### Which share of Ga replaced by Al gives GaInN2 (Cm) the wanted volume per atom

To find the share of Ga replaced by Al at which the volume per atom of GaInN2 (Cm) is 13.49 Å³, within 0.04 Å³, I ran a series of calculations with PBE+D3(BJ) in SIESTA 5.4.2. I should add that I can only run the calculations at 0, 33.3, 66.7 and 100 % and at nothing in between.

The first run, at 100 %, gave 13.01 Å³.

With the first run at the very end of the range and its value too low, there was just one direction left to go. 33.3 % came next and gave 13.50 Å³.

Since this lies within the tolerance, the search was complete after two runs.